### The density of crystals that contain hafnium compared with a target value

Among 11 crystals that contain hafnium, the question is which has a density of 7.31 g/cm³, within 0.10 g/cm³. To answer it, candidates are calculated in turn with revPBE in SIESTA.

Before the search begins, the mean atomic mass is already available for every candidate, as shown below.

| candidate | structure | mean atomic mass (u) |
|---|---|---|
| HfTiW2O8 | Cmm2 | 60.2 |
| HfTaPb2O6 | P4/mmm | 87.0 |
| Sr3Hf2SnO9 | P-3m1 | 58.8 |
| Hf2SiPbO8 | I-4m2 | 60.0 |
| HfTaC2 | R-3m | 95.9 |
| ZrHfTi2N4 | P4mm | 52.7 |
| Zr3HfTiN5 | Imm2 | 57.0 |
| HfCo3C2 | P6/mmm | 63.2 |
| HfTiO4 | I4_1/a | 48.4 |
| Sc3HfN4 | Pm-3m | 46.2 |
| Zr3HfO8 | R-3m | 48.3 |

Within crystals that contain hafnium, the density has mostly been higher where the mean atomic mass is higher, according to earlier results. This rule, limited to crystals that contain hafnium, steers the choice of candidates.

First calculated is Zr3HfO8, and the result is 7.08 g/cm³. The result falls short, and the next choice is HfTiO4, whose mean atomic mass of 48.4 u is higher. It yields 7.26 g/cm³. This is close enough to 7.31 g/cm³, so this crystal is the answer to the search.